We look for a band gap of 2.426 eV, within 0.100 eV, among 12 crystals that contain aluminium, calculating one candidate at a time with SCAN in VASP 6.6.1. All structures had first been relaxed with a separate method, r2SCAN.

The mean atomic mass of every candidate is already known:

<table>
<tr><th>candidate</th><th>mean atomic mass (u)</th></tr>
<tr><td>AlMoN2 (Pmma)</td><td>38</td></tr>
<tr><td>Ti4AlSi3 (I4/mmm)</td><td>38</td></tr>
<tr><td>Ti2TaAlW4 (P4/mmm)</td><td>130</td></tr>
<tr><td>YSc2AlN4 (Cm)</td><td>33</td></tr>
<tr><td>YAl5N6 (C2/m)</td><td>26</td></tr>
<tr><td>AlIn3As4 (Cm)</td><td>84</td></tr>
<tr><td>Ti3Al8W (Amm2)</td><td>45</td></tr>
<tr><td>ScAlN2 (Cm)</td><td>25</td></tr>
<tr><td>AlGa3S6 (R3)</td><td>43</td></tr>
<tr><td>Sr2AlGaSi2H2 (Pm)</td><td>41</td></tr>
<tr><td>AlGaInN3 (I4mm)</td><td>42</td></tr>
<tr><td>Al3Pd4Pb (R3)</td><td>89</td></tr>
</table>

In earlier results for crystals that contain aluminium, the band gap mostly falls as the mean atomic mass rises, so a higher mean atomic mass points to a smaller band gap. This guides our choice. The first candidate is Ti2TaAlW4, with a band gap of 0.000 eV. Too low. We pick a crystal with a lower mean atomic mass, Ti3Al8W (45 u), and get 0.000 eV. Since the value is too low, the next candidate has a lower mean atomic mass: ScAlN2 with 25 u, giving 3.626 eV. Fitting a straight line to the last two points suggests a mean atomic mass of about 32 u. The candidate closest to that is YSc2AlN4 (33 u): 0.812 eV. Draw a straight line through the last two results: it reaches the target at a mean atomic mass of about 28 u. Among those left, YAl5N6 with 26 u is nearest. Its result is 2.410 eV. That is close enough to the target of 2.426 eV, so this crystal is the answer.